**Matching a set density of states near the Fermi level across crystals of space group P3m1 that contain platinum**

Candidates are calculated one after another until one has a density of states near the Fermi level of 0.77 states/eV per atom, within 0.04 states/eV per atom. The pool holds 10 crystals of space group P3m1 that contain platinum. The method is PBEsol in the unnamed code. The candidates and their known mean atomic masses are listed below.

```
candidate    mean atomic mass (u)
Pt2RhIr                       171
InAuPtSn                      156
Co2Ni2PdPt                     89
CuPtIrRu                      138
Al2CuPt                        78
Al3CuPt                        68
Mn3PtRu2Sb3                   103
Al6Ni2CuPt                     54
Mn3Au2PtSb3                   124
AlCuPt                         95
```

For crystals of space group P3m1 that contain platinum, the mean atomic mass and the density of states near the Fermi level tend to rise together. A higher mean atomic mass usually means a higher density of states near the Fermi level. The search uses this pattern.

The first candidate is Mn3Au2PtSb3. Its density of states near the Fermi level comes out as 0.31 states/eV per atom. The result falls short. Next comes Pt2RhIr, with a higher mean atomic mass of 171 u. The calculation gives 1.43 states/eV per atom. The linear estimate from the last two results is a mean atomic mass of roughly 143 u. CuPtIrRu, with 138 u, is the closest of those left, and its result is 1.00 states/eV per atom. No match was found. For the wanted crystal, the mean atomic mass should lie between 124 u and 138 u. This follows from the results so far and from the rule that guided the search. No candidate left untried falls between these values. The result nearest to this range was that of CuPtIrRu, at 1.00 states/eV per atom.